# GaInCu2O4 (P-3m1) and biaxial strain in the (0001) plane: a step-by-step search for a wanted minimum direct gap

Suppose we want the minimum direct gap of GaInCu2O4 (P-3m1) to be 1.368 eV, within 0.007 eV. At which biaxial strain in the (0001) plane does this happen? We find out through calculations with PBE+U, run in GPAW. For these calculations we started from crystal structures that had been relaxed with PBE. Only -2.4, -1.2, 0, +1.2 and +2.4 % are available as settings for the runs, and any answer must be chosen from among them.

We begin with a first run at 0 %, which gives 1.407 eV.
This is too high, but from a single run we cannot yet tell which way to go, so we make a second run at +2.4 %. It gives 1.308 eV.
If we draw a straight line through the two most recent results, it meets the target near +0.9 %. We therefore run at +1.2 %, the closest available setting, and get 1.363 eV.
This is close enough to 1.368 eV to count as a match, so no further runs are needed. In total we made three runs.